At which biaxial strain in its plane does the work function of ZrSnSe4 (single layer) reach 6.09 eV, within 0.01 eV? Calculations with PBE in the unnamed plane-wave code answer this. Runs are possible only at 0, +1.5, +3 and +6 %.

A first run at 0 % yields 5.87 eV. The value from the first run, made at an end of the range, is too low. The settings left all lie on one side. The next run uses +1.5 % and yields 5.99 eV. The last two runs give a linear estimate of about +2.7 %, so the next run is at +3 %, the nearest available setting. It gives 6.09 eV. The run at +3 % gives 6.09 eV, which meets the target of 6.09 eV. The search took three runs.